Among 10 films with (0001) faces, one is sought whose ionisation energy equals 6.988 eV within 0.200 eV. The candidates are calculated one after the other with PBE in Quantum ESPRESSO. The structures entering these calculations were taken from an earlier relaxation with PBEsol.

For each candidate, the band gap has already been calculated. The values are as follows.

<table>
<tr><th>candidate</th><th>crystal structure</th><th>film</th><th>band gap (eV)</th></tr>
<tr><td>Y2Al8O15(0001)</td><td>–</td><td>11 Å, Y at the surface</td><td>0.53</td></tr>
<tr><td>SiO2(0001)</td><td>–</td><td>7 Å, O at the surface</td><td>3.68</td></tr>
<tr><td>Ga2O3(0001)</td><td>–</td><td>9 Å, Ga at the surface</td><td>2.95</td></tr>
<tr><td>Si3N4(0001)</td><td>P6_3/m</td><td>5.8 Å</td><td>2.31</td></tr>
<tr><td>Te(0001)</td><td>P3_121</td><td>5.9 Å</td><td>0.54</td></tr>
<tr><td>Si2SeO3(0001)</td><td>–</td><td>7 Å, Se at the surface</td><td>2.41</td></tr>
<tr><td>La2O3(0001)</td><td>P-3m1</td><td>6.0 Å</td><td>3.89</td></tr>
<tr><td>Sc2O3(0001)</td><td>P-3m1</td><td>16.7 Å</td><td>3.75</td></tr>
<tr><td>Sc2Al8O15(0001)</td><td>–</td><td>11 Å, Sc at the surface</td><td>1.83</td></tr>
<tr><td>YIn3O6(0001)</td><td>–</td><td>10 Å, Y at the surface</td><td>1.91</td></tr>
</table>

The choice is guided by earlier results for films with (0001) faces: where the band gap is larger, the ionisation energy is mostly higher as well. The first crystal calculated is Si2SeO3(0001), with a result of 6.431 eV. As the value falls short of the target, the next candidate should have a larger band gap. This is Ga2O3(0001), at 2.95 eV, which gives 6.877 eV. This crystal is therefore the one sought, and the search ends.